The target is a volume per atom of 14.07 Å³ for WSnO5 (Pmn2_1), within 0.05 Å³. The setting to vary is the pressure. Each run uses PBE in SIESTA 5.4.2. The available settings are 0, 3, 6 and 9 GPa, and no others.

First run: 3 GPa. Result: 14.41 Å³. The result is too high. Recall that pressure lowers the volume per atom. We therefore try 9 GPa and get 13.93 Å³. A straight line through the last two runs reaches the target at about 7.2 GPa. The nearest available setting is 6 GPa. It gives 14.16 Å³. The results for 6 GPa and 9 GPa bracket 14.07 Å³. Both miss the tolerance. We report 6 GPa as the closest, with 14.16 Å³. A straight line through the two results gives about 7.2 GPa for the target.